At what biaxial strain in the (0001) plane does the volume per atom of CaCd2P2 (P-3m1) come to 22.271 Å³, within 0.060 Å³? This is settled by calculations with VASP 6.6.1 using PBEsol. Calculations are available only at -2, -1, 0, +1 and +2 %, so the answer has to be drawn from these settings.

A calculation at 0 % provides the starting value of 21.701 Å³. The result so far was too low, and since stretching a crystal usually gives it more volume, the next run used +1 %, which gave 21.985 Å³.

Linear estimation from the two most recent results places the target near +2.0 %. The closest setting on offer is +2 %, where the result is 22.269 Å³. The result is therefore close enough to the target, and the search concluded after three runs.